This section looks for a minimum direct gap of 2.760 eV, to within 0.100 eV, among 12 crystals that contain magnesium. The minimum direct gap of each candidate is computed separately with r2SCAN in VASP.

Values of the mean nearest-neighbour distance for all candidates were available from earlier calculations and are collected below.

```
candidate,structure,mean nearest-neighbour distance (Å)
MgZnSiO4,C2/m,1.770
MgGeO3,Pnma,1.920
Mg3ZnTe4,P-43m,2.720
MgHfN2,I-42d,2.068
BaMg2O3,Immm,2.149
MgAl2Se4,I-42m,2.431
MgZnSe2,Pmc2_1,2.485
Mg2SbBr,R-3m,2.909
MgScGaO4,R3m,1.972
Mg3CdSi2Ge2N8,P1,1.861
MgZn2CdS4,Cm,2.376
MgIn4CdTe8,F-43m,2.876
```

Since earlier results for crystals that contain magnesium mostly pair a larger mean nearest-neighbour distance with a smaller minimum direct gap, the candidates are chosen accordingly.

For the first candidate, BaMg2O3, the minimum direct gap comes out as 4.036 eV.

The value is too high, so we turn to MgZnSe2, whose mean nearest-neighbour distance is larger at 2.485 Å. Its result is 2.502 eV.

From a straight line through the two latest results, the target corresponds to a mean nearest-neighbour distance of roughly 2.428 Å. Among the remaining crystals, MgAl2Se4 (2.431 Å) is closest. Its result is 2.783 eV.

This crystal satisfies the tolerance and is the one looked for, and the search concludes after three runs.